Finding the biaxial strain in the (001) plane that gives Ba2PdO3 (Immm) a target density

Here we search for the biaxial strain in the (001) plane that brings the density of Ba2PdO3 (Immm) to 7.3 g/cm³ within 0.1 g/cm³, using LDA in SIESTA. Keep in mind that runs are possible only at -1.5, 0, +1.5 and +3 %.

The starting run at 0 % comes out at 7.1 g/cm³. So far the result is too low. We know that stretching a crystal usually lowers its density, and this tells us which side to move to. The next setting is -1.5 %, and it gives 7.3 g/cm³. With this, we are within the tolerance of the target, and no further runs are needed.